Question: which pressure brings the lattice parameter c of Ga3InSb4 (Amm2) to 12.2886 Å, within 0.0200 Å? We use PBE+D3 calculations in SIESTA to find out. Pick the setting from this list: 0, 1, 2 and 4 GPa. Other values cannot be run.

We start at 2 GPa. The result is 12.4368 Å.

The current value is too high. Because pressure usually shortens the lattice parameters, the next setting is 4 GPa. This run gives 12.2974 Å.

This lies within the tolerance. The search took two runs.